This brief records a search for the biaxial strain in the (001) plane that brings the volume per atom of HfVCN (P4/mmm) to 10.602 Å³, to within 0.040 Å³, using MACE-MPA-0 as implemented in MACE. Results can be obtained at -2, -1, 0, +1 and +2 %. Intermediate or additional settings are not available.

A first calculation is made at 0 %, with the result 10.771 Å³.

At this stage the result is too high. It is known that stretching a crystal usually gives it more volume. The search therefore moves to -2 %, where the value is 10.423 Å³.

A straight line through the last two runs reaches the target at about -1.0 %. The nearest available setting, -1 %, gives 10.596 Å³.

This meets the target within the tolerance. The search concludes after three runs.